We looked for a crystal with an effective hole mass of 1.36 mₑ, within 0.06 mₑ, among 10 crystals of space group Cmmm. Each candidate was calculated in turn with PBE in GPAW 26.7.0. All structures used here had first been relaxed with PBEsol. Earlier calculations had already given the minimum direct gap for every candidate. These values are collected below.

| candidate | minimum direct gap (eV) |
|---|---|
| Mg5ZnSe6 | 0.86 |
| ZrGeO4 | 1.43 |
| Si3CO8 | 2.11 |
| NbInO4 | 2.10 |
| TlAsI4 | 0.52 |
| NbBiO4 | 1.34 |
| TlSbI4 | 0.66 |
| La2YAl3O9 | 3.52 |
| TlBiI4 | 0.98 |
| BaTi3Pb2O9 | 1.83 |

For crystals of space group Cmmm, earlier work had found that the effective hole mass tended to be larger when the minimum direct gap was larger. This served as a guide in choosing candidates. The first crystal calculated was TlBiI4. Its effective hole mass came out at 0.41 mₑ. This was too low, so a crystal with a larger minimum direct gap was taken next: Si3CO8, whose minimum direct gap was 2.11 eV. It gave 1.38 mₑ. With this, the crystal in question had been found, and the search concluded.